What biaxial strain in the (001) plane brings the density of Fe2Ni5Pt (Pmmm) to 11.033 g/cm³, within 0.020 g/cm³? This was settled by calculations with PET-OMat-S, using UPET 0.3.1. Calculations are restricted to the settings -3, -2, -1 and 0 %, and no others can be run.

The search was started at 0 %, where 10.624 g/cm³ was obtained.

It is known that stretching a crystal usually lowers its density. With the current value too low, the search was therefore moved to -1 %, where 10.723 g/cm³ was found.

This moved toward the target but not far enough, and the next run was made further on, at -2 %. It gave 10.848 g/cm³.

A straight line through the last two results gives about -3.5 % for the target. The nearest available setting is -3 %, which gave 11.034 g/cm³.

The target of 11.033 g/cm³ is met within the tolerance, so no further runs were needed.

All runs described above are listed below in the order in which they were made.

\begin{tabular}{lr}
\hline
strain (\%) & density (g/cm³) \\
\hline
0 & 10.624 \\
-1 & 10.723 \\
-2 & 10.848 \\
-3 & 11.034 \\
\hline
\end{tabular}